Which of 12 crystals that contain zinc has a band gap of 1.140 eV, within 0.050 eV? We calculate the band gap with PBEsol+SOC in GPAW 26.7.0, one candidate at a time. Geometry: relaxed with PBEsol before the calculations shown here.

Each candidate has a known mean atomic mass, as follows:

| candidate | structure | mean atomic mass (u) |
|---|---|---|
| ZnTe | P6_3/mmc | 96 |
| ZnCd3S4 | P-43m | 66 |
| Zn2Cu4SiGeSe8 | Amm2 | 70 |
| MgZnSeS | P3m1 | 50 |
| ZnGeAsP | I2_12_12_1 | 61 |
| ZnPt3 | Cu3Au type | 163 |
| SrZrZn4Sb4 | P2/m | 93 |
| ZnS | P6_3/mmc | 49 |
| MgZnSi2As4 | I-4 | 56 |
| ZnSe | P6_3/mmc | 72 |
| ZnSiAs2 | I-42d | 61 |
| ZnCu2SiSe4 | I-42m | 67 |

Among crystals that contain zinc, earlier results link mean atomic mass and band gap: those with a higher mean atomic mass mostly have a smaller band gap. This helps us pick.

The search begins with ZnSe, which gives 0.000 eV.

Too low. We move to a lower mean atomic mass and pick ZnS, whose mean atomic mass is 49 u. This gives 1.119 eV.

The result is within the tolerance of the target. We have found the crystal.